Matching a target in-plane stress in GaInAsP (R3m) by varying the biaxial strain in the (0001) plane

The task is set for GaInAsP (R3m). At which biaxial strain in the (0001) plane does its in-plane stress come to -1.088 GPa, within 0.200 GPa? Calculations with PET-MAD-S 1.6 in UPET 0.3.1 are used to answer this. Available settings: -1.5, -0.75, +0.75 and +1.5 %. No other settings can be run.

At +1.5 %, a first value of 1.878 GPa is obtained. -0.75 % is chosen next. The reason is that the current value is too high and more stretching needs more tensile stress. The run at -0.75 % gives -1.012 GPa. With this, the tolerance is met after two runs. No further runs are made.